Among 11 crystals of space group R3m, which one reaches a minimum direct gap of 4.348 eV, within 0.060 eV? Candidates are calculated one by one with rSCAN in VASP 6.6.1. The crystal structures had been relaxed with PBEsol before these calculations.

Already known for every crystal is the mean atomic mass, given in the table below.

```
candidate,mean atomic mass (u)
SiSn,73.40
Sc2GaIn2N5,45.93
Cd5Te2SeS2,96.03
Zn5Se2S3,58.10
Zn2In2CdO6,51.71
ZnCdSeS,72.21
Ba4GeTe4Se,121.13
AlBN2,16.45
B2SbAs,54.58
SnSeS,76.58
Al4GaSbAs4,59.91
```

Among crystals of space group R3m, a higher mean atomic mass mostly goes with a smaller minimum direct gap, at least in earlier results. That is a useful guide here.

The first candidate is ZnCdSeS, and its minimum direct gap comes out as 1.112 eV. The value falls short, so the choice falls on AlBN2, which has a lower mean atomic mass of 16.45 u. It gives 4.367 eV. It falls within the tolerance, so the crystal has been found.